Using r2SCAN in VASP, we calculate the band gap of BiFeO3 (R3c) at several settings of the pressure, looking for the one that gives 1.78 eV within 0.02 eV. The structures used here were relaxed beforehand with PBE, another method. Runs are available at 0, 5, 10, 15 and 20 GPa and at no other settings.

The first run, at 10 GPa, gives 1.70 eV. That is too low. With one run we cannot yet tell which way to go, so we try 20 GPa next and get 1.48 eV. A linear estimate from the last two runs points to about 6.4 GPa. The nearest setting available is 5 GPa, and there the result is 1.78 eV. This is close enough: 5 GPa gives 1.78 eV, so the target of 1.78 eV is met after three runs.